Calculations with PBEsol, run in Quantum ESPRESSO 7.5, are used to find the biaxial strain in the (111) plane that gives NaF (rock salt) a band gap of 5.913 eV within 0.020 eV. Structural relaxation had been carried out earlier with PBE, not with the method of these calculations. The runs are restricted to the settings -2, -1, 0, +1 and +2 %. Intermediate values cannot be computed.

The first run, at 0 %, gives 5.955 eV. This is too high. One run does not show which direction to take, so a second run is made at -1 %. It gives 6.003 eV.

A straight line through the last two runs reaches the target at about +0.9 %. The nearest setting available is +1 %, which gives 5.862 eV. The settings 0 % and +1 % are adjacent, and the target, 5.913 eV, falls between their results. Neither lies within the tolerance, so the search ends without a match. The nearest result is that of 0 %, 5.955 eV. Linear interpolation places the target at about +0.5 %.